**Determination of the pressure at which Sc3Al2InN6 (P3m1) attains a specified maximum zone-centre phonon frequency without LO shift**

The task is to find the pressure at which Sc3Al2InN6 (P3m1) has a maximum zone-centre phonon frequency without LO shift of 707.48 cm⁻¹, to within 1.00 cm⁻¹. The answer is sought through PBEsol calculations in the unnamed code. Runs can be performed only at 0, 2, 4, 6 and 8 GPa.

The initial run is made at 0 GPa and gives 700.02 cm⁻¹. The search began at the end of the range. That first value was too low. So the remaining settings all lie on one side. Next comes 2 GPa, which gives 707.20 cm⁻¹. That result lies within the tolerance, and the search is complete.